**Controlling the volume per atom of AlB2N3 (C2/m) through the pressure**

The question addressed here was at which pressure the volume per atom of AlB2N3 (C2/m) would equal 9.916 Å³ to within 0.020 Å³. It was answered with rev-vdW-DF2 calculations in VASP. The grid of settings comprised 0, 0.5, 1 and 1.5 GPa only.

The first run, at 0 GPa, gave 10.331 Å³. The run so far had given a value that was too high. The next setting, 1 GPa, was taken on the side indicated because pressure lowers the volume per atom. It yielded 10.047 Å³. A straight line through the last two runs reached the target at about 1.46 GPa. The nearest available setting was 1.5 GPa, which gave 9.928 Å³. This agreed with the target of 9.916 Å³ within the tolerance, and no more runs were needed after three runs.